## Films that contain gallium screened by electron affinity

Here the question is which of 10 films that contain gallium reaches an electron affinity of 2.114 eV, give or take 0.090 eV. The electron affinity is computed for one candidate at a time, with PBEsol in CP2K. For each candidate, the band gap is available from earlier calculations:

| candidate | crystal structure | film | band gap (eV) |
|---|---|---|---|
| GaN(110) | zinc blende | 6.4 Å | 1.6 |
| AlGa4As5(100) | I-4 | 18.0 Å | 0.7 |
| GaInCu2O4(11-20) | P-3m1 | 6.3 Å | 0.4 |
| Sc2GaN3(10-10) | – | 8 Å, Sc at the surface | 0.8 |
| Ga5As3P2(110) | – | 10 Å, P at the surface | 0.7 |
| NaLiGa2Te4(100) | I-4 | 10.1 Å | 1.5 |
| ScGaN2(010) | Pmc2_1 | 17.8 Å | 1.8 |
| CaGaN(100) | P4/nmm | 3.5 Å | 0.7 |
| Ga5SbAs4(010) | Cm | 8.2 Å | 0.8 |
| GaCuSeS(11-20) | P3m1 | 5.8 Å | 0.7 |

The choice is guided by earlier results for films that contain gallium, in which a larger band gap mostly goes with a smaller electron affinity.

First, GaN(110) is calculated, with a result of 4.243 eV. This is too high, so we move to a crystal with a larger band gap: ScGaN2(010), with 1.8 eV. It gives 2.068 eV. This crystal meets the target within the tolerance, and no further candidates need to be checked.